**Screening crystals that contain niobium by elastic constant C33**

The question here is which of 12 crystals that contain niobium has an elastic constant C33 of 352.9 GPa, within 10.0 GPa. We calculate the elastic constant C33 one candidate at a time, with PET-OMat-S in UPET.

Here is the volume per atom for each candidate, as found in earlier calculations.

| candidate | volume per atom (Å³) |
|---|---|
| Ta2NbCo8Mo (P3m1) | 12.492 |
| Nb2Ru9Mo (P4/mmm) | 14.652 |
| Ti3NbN4 (R-3m) | 9.961 |
| Nb2PbC (P6_3/mmc) | 16.705 |
| Nb2Cu (P4/mmm) | 18.278 |
| ZrNb2Mo3N6 (P3m1) | 10.874 |
| Ta3NbCo8 (P3m1) | 12.646 |
| TiNbWC2 (R3m) | 12.272 |
| Nb5W2 (I4/mmm) | 17.598 |
| Nb3P2C (R32) | 14.812 |
| NaNbS2 (P6_3/mmc) | 18.237 |
| Nb2Co9W (R3m) | 11.889 |

Earlier results for crystals that contain niobium show that those with a larger volume per atom mostly have a lower elastic constant C33. This guides which candidate to try next.

Our first calculation is for ZrNb2Mo3N6, with a result of 376.8 GPa. Too high, so we pick a candidate with a larger volume per atom. Nb2Co9W has 11.889 Å³ and gives 415.8 GPa. For Nb2Co9W, the value went the wrong way despite the rule of thumb. The volume per atom does not tell the whole story. We need to come down, so we try Nb2Ru9Mo, whose volume per atom of 14.652 Å³ is larger. The calculation gives 361.9 GPa. That matches 352.9 GPa within the tolerance, so this crystal is the one, found after three runs.